This search covers 8 crystals of space group F-43m that contain germanium. The goal is a maximum atomic spin moment of 3.26 μB within 0.07 μB, and candidates are calculated one after another using PBEsol in the unnamed code. From earlier calculations, the mean nearest-neighbour distance of each candidate is already known:

| candidate | mean nearest-neighbour distance (Å) |
|---|---|
| Fe2CoGe | 2.439 |
| MnCoPtGe | 2.580 |
| MnCoRhGe | 2.532 |
| Mn2IrGe | 2.535 |
| FeCoRuGe | 2.510 |
| CrFeCoGe | 2.441 |
| TiNi4GeO8 | 1.878 |
| MnCoIrGe | 2.546 |

Among crystals of space group F-43m that contain germanium, a larger mean nearest-neighbour distance has mostly gone with a larger maximum atomic spin moment in earlier results, and this guides which candidate to try next.

1. First up is Mn2IrGe, with a calculated maximum atomic spin moment of 2.88 μB.
2. Too low. We move to a crystal with a larger mean nearest-neighbour distance, namely MnCoPtGe (2.580 Å), which gives 3.56 μB.
3. A straight line through the last two results suggests a mean nearest-neighbour distance near 2.560 Å. MnCoIrGe, at 2.546 Å, is the nearest remaining candidate and yields 3.30 μB.

That result is within the tolerance, so this crystal is the one sought.